# Looking for the biaxial strain in the (001) plane that gives GaP (zinc blende) the wanted band gap

We want the band gap of GaP (zinc blende) at 1.37 eV, within 0.02 eV, and need the biaxial strain in the (001) plane that gets us there. Method: PBEsol+D3(BJ), program: GPAW 26.7.0. The available settings are limited to -3, -2, -1 and 0 %, and the answer must be sought among these.

Starting point 0 %, result 1.48 eV. Since the first run already used an extreme setting and its value was too high, the search can only move one way. -2 % is next and gives 1.25 eV.

A straight line through the last two runs hits the target at about -1.0 %. The nearest available setting is -1 %, which gives 1.36 eV. This falls within the tolerance of the target, and the search ends after three runs.